The task: find the biaxial strain in the (0001) plane that gives MgZnSeS (P3m1) an effective hole mass of 0.490 mₑ, within 0.003 mₑ. We calculate with PBEsol in Quantum ESPRESSO 7.5. The geometries are those relaxed with PBE, not with the method used for the values. We can run the calculation only at -1.5, 0, +1.5 and +3 %.

At -1.5 % the calculation gives 0.499 mₑ. The first run used a setting at one end of the range and gave a value that is too high. Only settings on one side remain. The next run therefore uses 0 %, which gives 0.498 mₑ. The value moves toward the target but stops short. We push on to +1.5 %. This gives 0.491 mₑ. This is close enough. We end the search here.